We look for the pressure that brings the lattice parameter a of LiBiO3 (R-3c) to 5.4172 Å, with a tolerance of 0.0050 Å. Each run uses SevenNet-l3i5 in SevenNet 0.13.0. For this task, you pick your runs from 0, 2.5, 5 and 7.5 GPa and from nothing else.

Run one uses 0 GPa and returns 5.4857 Å. So far the result is too high. We know that pressure usually shortens the lattice parameters. This tells us which side to search, and the next run uses 5 GPa, which gives 5.4152 Å. With this result the search is complete. The interpolated setting for exactly 5.4172 Å is about 4.86 GPa.